The question is at which biaxial strain in the (001) plane the volume per atom of Al2O3 (C2/m) equals 9.508 Å³, to within 0.010 Å³. It is answered by PET-OMAD-S calculations carried out in UPET 0.3.1. Runs are available only at the following settings: 0, +0.5, +1 and +1.5 %.

Run 1, at 0 %: 9.434 Å³.

The current result is too low. It is known that stretching a crystal usually gives it more volume. Accordingly, +0.5 % is chosen next. Result: 9.507 Å³.

This meets the target within the tolerance, which concludes the search.